Goal: find the biaxial strain in its plane at which the maximum zone-centre phonon frequency without LO shift of HfO2 (single layer) reaches 531.3 cm⁻¹, within 2.0 cm⁻¹. Calculations with PBE in GPAW 26.7.0 answer this. Runs are possible only at -1.2, 0, +1.2 and +2.4 %.

A first calculation at 0 % yields 541.2 cm⁻¹.

The result lies above the target, so a second run at −1.2 % is needed to find the direction. It gives 552.6 cm⁻¹.

The last two runs give a linear estimate of about +1.0 %. Nearest available: +1.2 %, with 530.4 cm⁻¹.

The search ends with this run, as the result lies within the tolerance.